The aim is to find the share of La replaced by Y at which La2Zr2O7 (Fd-3m) has a band gap of 3.43 eV, to within 0.06 eV. The runs use PBE in CP2K. Only a fixed set of settings can be run here: 0, 25, 50, 75 and 100 %.

The first run, at 75 %, gives 3.18 eV. The value is below the target. To see which way the setting acts, we try 25 % and get 3.74 eV. Going by a straight line through the last two results, the target should be near 53 %. At 50 %, the nearest setting, we get 3.45 eV. This meets the target, and we stop.